Task: among 9 crystals that contain ruthenium, find one whose density of states near the Fermi level is 0.41 states/eV per atom, within 0.02 states/eV per atom. The density of states near the Fermi level comes from r2SCAN calculations in VASP 6.6.1, done one at a time. The structures were relaxed with a different method, PBEsol, before these calculations. The known mean atomic masses of the candidates are listed below.

```
candidate,mean atomic mass (u)
Co2RuSi6 (Immm),43
Ru3Mo3P2 (Pm),82
HfRuP (P-62m),104
LuRuB (P-62m),96
Mn3In2Ru3C2 (P-4m2),72
AlRuBi2O6 (R-3),64
Al5Cu2IrRu (Pmm2),62
ScZrNi3Ru3 (P-4m2),77
PtRu3 (Imm2),125
```

Among crystals that contain ruthenium, a higher mean atomic mass mostly goes with a higher density of states near the Fermi level, according to earlier results. The search uses this as a guide.

1. First comes Ru3Mo3P2, with a density of states near the Fermi level of 0.66 states/eV per atom.
2. Too high. The search moves to a lower mean atomic mass and takes AlRuBi2O6 (64 u). Its result is 0.40 states/eV per atom.

The result meets the target value 0.41 states/eV per atom. This crystal is the one sought, found after two runs.